The task is to find, among 11 crystals of three elements, a crystal whose maximum zone-centre phonon frequency without LO shift is 1115.03 cm⁻¹, with a tolerance of 20.00 cm⁻¹. Each candidate is calculated in turn using MACE-MPA-0 in MACE. Previous calculations provide the mean nearest-neighbour distance of each candidate, and the table below gathers them together.

| candidate | structure | mean nearest-neighbour distance (Å) |
|---|---|---|
| TiAl2Cu | P4/mmm | 2.718 |
| ZnPb2S3 | P3m1 | 2.582 |
| Si3SO8 | C2 | 1.607 |
| FeNi3B4 | Pm | 1.942 |
| GaCd2Ni3 | P4/mmm | 2.604 |
| Ga4InP5 | I-4 | 2.407 |
| SrSnS2 | Pmm2 | 2.872 |
| TaNbN2 | I4_1/amd | 2.187 |
| FePd6Pt | P4/mmm | 2.734 |
| LuGaO3 | Imm2 | 2.014 |
| NiPd2Si6 | Immm | 2.391 |

Within crystals of three elements, earlier calculations suggest that a larger mean nearest-neighbour distance usually comes with a lower maximum zone-centre phonon frequency without LO shift. That tendency guides which candidate is tried next.

The search begins with NiPd2Si6, for which the calculation gives 314.76 cm⁻¹.

Since the value falls short of the target, the next candidate should have a smaller mean nearest-neighbour distance. This is Si3SO8, at 1.607 Å, which yields 1125.58 cm⁻¹.

Since this agrees with 1115.03 cm⁻¹, the crystal sought has been found, after two runs.